We look for the strain along [100] under uniaxial stress at which TiMoSi4 (Amm2) has a mean nearest-neighbour distance of 2.4830 Å, within 0.0004 Å, using PET-OMAD-S calculations in UPET. Calculations are available only at the following settings: -1.5, -1, -0.5 and 0 %.

We start at 0 % and obtain 2.4920 Å. So far the result is too high. It is known that stretching a crystal usually moves its atoms apart. The search therefore continues with −1 % and obtains 2.4856 Å. From the last two runs, a linear estimate gives about −1.41 %. The closest available setting, −1.5 %, yields 2.4830 Å. This lies within the tolerance of the target, so the search ends after three runs.

Each run mentioned so far appears in the table below, listed in the order of calculation.

| strain (%) | mean nearest-neighbour distance (Å) |
|---|---|
| 0 | 2.4920 |
| −1 | 2.4856 |
| −1.5 | 2.4830 |